# Finding the biaxial strain in the (0001) plane that gives Ga3InO6 (R3) a chosen minimum direct gap

The aim is to find the biaxial strain in the (0001) plane at which Ga3InO6 (R3) has a minimum direct gap of 2.07 eV, within 0.02 eV. Method: LDA in VASP. Calculations can be done at 0, +1, +2 and +3 % and at no other setting.

A run at 0 % yields 2.53 eV. Starting at the extreme setting left a value that is too high. Every remaining setting lies on one side. The next run uses +2 % and gives 2.29 eV.

A linear estimate from the last two runs puts the target near +3.8 %. The closest setting, +3 %, gives 2.08 eV. This meets the target of 2.07 eV within the tolerance, and the search ends after three runs.